# Worked exercise: searching crystals that contain lead for a given band gap

Calculations with PBE in Quantum ESPRESSO, one candidate at a time, are used to find which of 9 crystals that contain lead has a band gap of 1.52 eV, within 0.10 eV. From earlier calculations we already know the formation energy of every candidate. These values are collected in the following table.

| candidate | formation energy (eV/atom) |
|---|---|
| HgPb4Te4Se (R3m) | -0.3348 |
| CdPbF4 (R-3m) | -2.3013 |
| Si3PbO8 (Cmmm) | -1.9700 |
| Zn5Pb2SeS6 (R3m) | -0.6225 |
| Pb4Te2SeS (Pmm2) | -0.4610 |
| MgZnPbS3 (Imm2) | -0.7422 |
| BaFe2PbO6 (P4/mmm) | -1.5212 |
| ZrSnPb2O6 (Fm-3m) | -1.9084 |
| Ca3PbO (Pm-3m) | -1.5604 |

Earlier calculations on crystals that contain lead show that the band gap mostly decreases as the formation energy increases. This rule, which we apply only to crystals that contain lead, guides the choice.

1. For the first candidate, Pb4Te2SeS, we obtain a band gap of 0.46 eV.
2. Too low. We therefore choose BaFe2PbO6, whose formation energy is lower (-1.5212 eV/atom), and find 0.00 eV.
3. The result for BaFe2PbO6 moved away from the target, against the rule of thumb. So the formation energy is not all that counts, and we continue. We are below the target, so we move to Si3PbO8, with a lower formation energy of -1.9700 eV/atom. Its result is 1.53 eV.

Since this crystal meets the target, the search is finished after three runs.